I want to find the biaxial strain in the (001) plane at which YSc2In2N5 (Imm2) has a density of 6.69 g/cm³, to within 0.02 g/cm³. The runs use LDA in the unnamed plane-wave code. The setup allows runs at -2, -1, 0, +1 and +2 %, with no settings in between or beyond these.

First run: at +1 %, the value is 6.49 g/cm³. So far the result is too low. It is known that stretching a crystal usually lowers its density. That points to -1 % as the next setting, and it gives 6.68 g/cm³. This meets the target of 6.69 g/cm³ within the tolerance, which ends the search.